At which biaxial strain in the (001) plane does the minimum direct gap of KTaO3 (cubic perovskite) come to 3.176 eV, give or take 0.008 eV? We answer this with r2SCAN runs in VASP 6.6.1. The available settings are limited to -2, -1, 0, +1 and +2 %, and the answer must be sought among these.

At 0 % the first run comes out at 3.238 eV. Above target. A second run at −2 % should show the direction. It gives 3.265 eV. Wrong way. A run at +2 %, on the opposite side, gives 3.114 eV. The target lies between the results at 0 % and +2 %, so next we tried +1 %, in between. It gives 3.178 eV. Close enough to 3.176 eV, so we're done. For the record, interpolation between runs puts exactly 3.176 eV at about +1.03 %.